Ag2F (CdI2 type): setting product of resistivity and mean free path by strain along [1-100] under uniaxial stress

Search over strain along [1-100] under uniaxial stress for Ag2F (CdI2 type). Target product of resistivity and mean free path: 23.413 ×10⁻¹⁶ Ω m² ± 0.006 ×10⁻¹⁶ Ω m². Method r2SCAN, program unnamed. We can compute at -1, 0, +1 and +2 %, and at no setting in between.

The first calculation, at 0 %, returns 23.481 ×10⁻¹⁶ Ω m².

Too high, and the direction is not yet known. Second run at -1 %: 23.415 ×10⁻¹⁶ Ω m². Close enough to the target of 23.413 ×10⁻¹⁶ Ω m². Search finished.